This search looks for the share of As replaced by Sb at which the lattice parameter c of Al3GaAs3P (Pm) comes to 7.0140 Å, within 0.0200 Å, using r2SCAN in VASP 6.6.1. The search is limited to the settings 0, 33.3, 66.7 and 100 %.

We start at 100 % and obtain 7.3224 Å.

Because the first run already sits at an extreme setting and its value is too high, the search can only move in one direction. The next run takes 66.7 % and yields 7.1683 Å.

From a linear estimate on the last two points, the target lies at about 33 %. The run at the nearest setting, 33.3 %, gives 7.0278 Å.

This value falls within the tolerance, and the search concludes.